GaInN2 (R-3m) and biaxial strain in the (0001) plane: a step-by-step search for a wanted minimum direct gap

Suppose we want the minimum direct gap of GaInN2 (R-3m) to be 0.762 eV, within 0.010 eV. At which biaxial strain in the (0001) plane does this happen? We find out through calculations with PBEsol, run in Quantum ESPRESSO 7.5. Only -3.6, -2.4, -1.2 and 0 % are available as settings for the runs, and any answer must be chosen from among them.

To get started, we calculate at -3.6 % and obtain 0.784 eV. Since the first run sat at the edge of the available settings and its value was too high, all remaining candidates lie on one side. Of these, -1.2 % comes next, and it gives 0.664 eV. The target now lies between the results at -3.6 % and -1.2 %, so the next run is at -2.4 %, which lies between them. It gives 0.726 eV. Since -3.6 % and -2.4 % are neighbours and the target 0.762 eV lies between their results, there is nothing left to try, and neither result is close enough. The best we can offer is -3.6 %, with 0.784 eV. A straight line through the two results reaches the target at roughly -3.1 %.